This section determines the share of Al replaced by In at which the density of AlN (rock salt) reaches 6.62 g/cm³, within 0.20 g/cm³. The question is answered by calculations with PBEsol in GPAW. Only the settings 0, 25, 50, 75 and 100 % are accessible to calculation.

At 0 %, the first run produces a value of 4.08 g/cm³. At the limit of the range the value obtained was lower than required. The search therefore moves inward to 25 %, for which the calculation gives 5.43 g/cm³. According to a linear estimate from the last two runs, the target lies at about 47 %. The calculation is carried out at 50 %, the nearest available setting, and produces 6.59 g/cm³. This value lies within the tolerance, and the search concludes.

The runs described above are listed in the following table in the order in which they were carried out.

| share replaced (%) | density (g/cm³) |
|---|---|
| 0 | 4.08 |
| 25 | 5.43 |
| 50 | 6.59 |